### Finding the strain along [100] under uniaxial stress that gives Si2Ge (C2/m) a set minimum direct gap

We sought the strain along [100] under uniaxial stress at which the minimum direct gap of Si2Ge (C2/m) reached 0.899 eV to within 0.010 eV, using TPSS calculations in VASP. Runs were possible only at 0, +1.2, +2.4 and +3.6 %.

At 0 %, the first result was 1.114 eV. Because the first run, at an extreme setting, already gave a value that was too high, the search could only move in one direction. +1.2 % came next and gave 1.085 eV.

The direction was right but the step too small, so we tried +2.4 %. This gave 0.995 eV. From a straight line through the last two points, the target lay at about +3.7 %. The run at +3.6 %, the nearest setting, gave 0.892 eV. This was within the tolerance, and the search ended after four runs.